Screening crystals that contain oxygen by volume per atom

Among 11 crystals that contain oxygen, which one has a volume per atom of 9.67 Å³ (within 0.10 Å³)? We compute candidates singly with LDA in VASP. For each candidate, the mean atomic mass is already known:

| candidate | structure | mean atomic mass (u) |
|---|---|---|
| ZrO2 | Pca2_1 | 41.07 |
| HfTiO4 | I4_1md | 48.39 |
| Al2O3 | R-3 | 20.39 |
| Sr2HfPbO6 | Fm-3m | 65.69 |
| KTi2BiO6 | Pmm2 | 43.98 |
| TiGeO4 | Cmmm | 30.75 |
| Sc3GaO6 | R32 | 30.06 |
| LaAl2BiO6 | R32 | 49.78 |
| FeCoC2O6 | R-3 | 23.48 |
| LuYTa2O8 | C2 | 62.81 |
| ZrHf2GeO8 | Pmm2 | 54.07 |

Earlier results on crystals that contain oxygen guide the search. In that group, crystals whose mean atomic mass is higher mostly have a larger volume per atom.

1. LaAl2BiO6 comes first. Its volume per atom is 10.51 Å³.
2. We need a lower mean atomic mass and take ZrO2, with 41.07 u. It returns 11.01 Å³.
3. ZrO2 goes against the rule of thumb and moves away from the target. The mean atomic mass alone does not decide, and we go on. We need a lower mean atomic mass and take TiGeO4, with 30.75 u. It returns 9.69 Å³.

With this the target 9.67 Å³ is reached, and this crystal is our answer. The search uses three runs.